We want the pressure at which the band gap of GeO2 (rutile) reaches 2.46 eV, within 0.04 eV, and we find it with LDA calculations in VASP 6.6.1. We can only run calculations at 0, 4, 8, 12 and 16 GPa, so those are the settings we have to work with.

At 0 GPa, our first calculation gives 1.87 eV.

Starting at an end of the range, we get a value that is too low. That leaves one direction to search in. 4 GPa comes next and gives 2.07 eV.

If we draw a straight line through the last two points, it reaches the target near 11.8 GPa. We run the closest available setting, 12 GPa, and get 2.45 eV.

That falls inside the tolerance around the target, and we are done after three runs.